From a set of 11 crystals that contain zinc, a crystal with a minimum direct gap of 0.81 eV is sought, with a tolerance of 0.06 eV. The minimum direct gap is computed for one candidate at a time using WC in Elk 10.4.9. The geometries were taken from an earlier relaxation carried out with PBEsol.

The following table lists the candidates and their known mean atomic mass.

```
candidate            mean atomic mass (u)
MgZnCdS3 (P3m1)                     49.71
MgZnO2 (P-6m2)                      30.42
ZnPtF6 (R-3)                        46.81
MgZnTe2 (P3m1)                      86.22
MgZnTl2H6 (Fm-3m)                   50.45
MgZn2S3 (P3m1)                      41.87
MgZnO2 (P4/mmm)                     30.42
ZnSiAs2 (I-42d)                     60.83
Zn2Pb2Te2SeS (P3m1)                113.92
Zn2CdHgS4 (Cm)                      71.50
ZnTe (wurtzite)                     96.49
```

For crystals that contain zinc, previous results indicate that the minimum direct gap is mostly smaller where the mean atomic mass is higher. The next candidate is chosen on this basis.

The first candidate is ZnSiAs2, whose minimum direct gap comes out as 1.04 eV. This is too high, so a crystal with a higher mean atomic mass is chosen next: Zn2CdHgS4, with a mean atomic mass of 71.50 u. It gives 0.76 eV. This crystal meets the criterion, and no further candidates need to be examined.